Locating the biaxial strain in the (11-20) plane at which GaAlN2 (P3m1) reaches a target density

At which biaxial strain in the (11-20) plane does the density of GaAlN2 (P3m1) reach 4.75 g/cm³, within 0.01 g/cm³? This is answered with PET-MAD-S 1.6 calculations in UPET. The available settings are limited to -3, -2, -1 and 0 %.

First run, at -3 %: 4.94 g/cm³. Stretching a crystal usually lowers its density. With the value too high, the next run uses -1 % and gives 4.81 g/cm³.

From a straight line through the two latest results, the target is expected near -0.1 %. At 0 %, the nearest setting available, the result is 4.75 g/cm³. The target was 4.75 g/cm³. This result is within tolerance, and the search stops here.

The following table lists each of the runs above in the order in which they were carried out.

| strain (%) | density (g/cm³) |
|---|---|
| -3 | 4.94 |
| -1 | 4.81 |
| 0 | 4.75 |